For Sr2HfTiO6 (Pmm2), the biaxial strain in the (010) plane that gives a band gap of 2.936 eV within 0.020 eV is determined with r2SCAN+rVV10, using VASP 6.6.1. Before these calculations, the structures were relaxed with r2SCAN. No settings other than -1.5, 0, +1.5 and +3 % can be used for runs.

The first run, at +1.5 %, gives 2.800 eV.

A second run at 0 % is needed, because the first value is too low and one run gives no direction. It yields 2.682 eV.

A straight line through the last two runs reaches the target at about +3.2 %. The nearest available setting, +3 %, gives 2.931 eV.

The tolerance is met, and the search is concluded after three runs.